Using LDA in GPAW 26.7.0, I searched for the pressure at which the Fermi velocity of SnGeSiC (Pmm2) equals 8.75 ×10⁵ m/s, within a tolerance of 0.05 ×10⁵ m/s. The calculations used crystal structures that had previously been relaxed with PBE. Only the settings 0, 4, 8 and 16 GPa can be run, and no values in between.

I began at 0 GPa, which gave 7.82 ×10⁵ m/s. 8 GPa was tried next, because the first run, made at the end of the range of settings, gave a value that was too low and left candidates on one side only. It gave 8.63 ×10⁵ m/s.

The last step went the right way but not far enough, so I went further, to 16 GPa. It gave 8.88 ×10⁵ m/s. No setting meets the requirement. The target of 8.75 ×10⁵ m/s lies between the results for 8 GPa and 16 GPa, which are neighbouring settings, but neither result is within the tolerance. The closer of the two is 8 GPa, with 8.63 ×10⁵ m/s. A straight line between the two results reaches 8.75 ×10⁵ m/s at about 11.8 GPa.